The task is to determine the biaxial strain in the (111) plane that brings the density of Li2O (antifluorite) to 2.157 g/cm³ ± 0.006 g/cm³, by calculations with PBE+D3 in Quantum ESPRESSO 7.5. Only the settings -1.2, 0, +1.2 and +2.4 % can be computed.

Starting at 0 %, the calculation returns 2.119 g/cm³. It is established that stretching a crystal usually lowers its density. With the value so far too low, the search continues at -1.2 %. The result is 2.158 g/cm³. With the target at 2.157 g/cm³, the result falls within the tolerance. The search therefore stops.